Density of crystals that contain fluorine and selection of a candidate

For 13 crystals that contain fluorine, the task is to find one whose density equals 1.6 g/cm³ within 0.2 g/cm³, by calculating the density of single candidates in the unnamed code with PBE.

The table below lists the candidates together with their mean atomic mass, which is available beforehand.

| candidate | mean atomic mass (u) |
|---|---|
| NbAl2F3 (P-6m2) | 33.98 |
| Sn4F (Pm-3m) | 98.77 |
| As3TeF (P-6m2) | 74.27 |
| CaGeF4 (Immm) | 31.45 |
| LaSc2F (I4/mmm) | 61.95 |
| BaF2 (rutile) | 58.44 |
| BaHF (P4/nmm) | 52.45 |
| Ca2AgF (P-3m1) | 51.76 |
| KHgF2 (P4/mmm) | 69.42 |
| Sn2F3 (R-3c) | 58.88 |
| Zn2BF (P4/mmm) | 40.14 |
| SiF5 (P6_3/mmc) | 20.51 |
| ScAl3F (P4_2/mcm) | 28.98 |

For crystals that contain fluorine, earlier results indicate that the density is mostly higher where the mean atomic mass is higher. The candidates are chosen on this basis. The search begins with Sn4F, giving 6.3 g/cm³. Since the value was above the target, NbAl2F3 was tried next, with a lower mean atomic mass of 33.98 u. The result was 3.6 g/cm³. As the last result is too high, SiF5, with a lower mean atomic mass (20.51 u), was calculated next and gave 1.8 g/cm³. The result lies within the tolerance, and the crystal is taken as the one that was looked for.